Of 14 crystals of four elements, we looked for one with a shear modulus of 82 GPa to within 4 GPa, calculating the shear modulus with SevenNet-0 in SevenNet for one candidate at a time.

The volume per atom of each candidate was known from earlier calculations:

| candidate | volume per atom (Å³) |
|---|---|
| MnCoNiPt (Pmmm) | 12.49 |
| LaCeNi5Cu5 (Amm2) | 14.61 |
| Zr4Hf2B5C (P3m1) | 14.21 |
| ZrHfS2O2 (Cmmm) | 17.25 |
| Li2VFeS4 (C2/m) | 14.96 |
| ZrW2MoN4 (P2/m) | 10.60 |
| BaSr2Ti3O9 (P-3m1) | 12.56 |
| La4PClO4 (C2/m) | 20.56 |
| Li2Ta2PbO7 (I4/mmm) | 12.32 |
| LiTa2AgO6 (Cmmm) | 12.13 |
| VSn3TeS7 (R3m) | 24.23 |
| Cs2Ni2PdSe4 (C2/m) | 28.51 |
| Cd8Te4Se3S (P3m1) | 32.60 |
| TiTaCN (P-6m2) | 10.81 |

Earlier results for crystals of four elements showed that those with a larger volume per atom mostly had a lower shear modulus, and this guided the choice.

For the first candidate, Li2VFeS4, the shear modulus came out as 21 GPa. To bring the value up, we picked ZrW2MoN4, with a smaller volume per atom of 10.60 Å³, and obtained 117 GPa. The linear estimate pointed to a volume per atom of about 12.19 Å³. Among the remaining candidates, LiTa2AgO6 was nearest with 12.13 Å³, and it gave 81 GPa. This crystal was the one sought, which ended the search.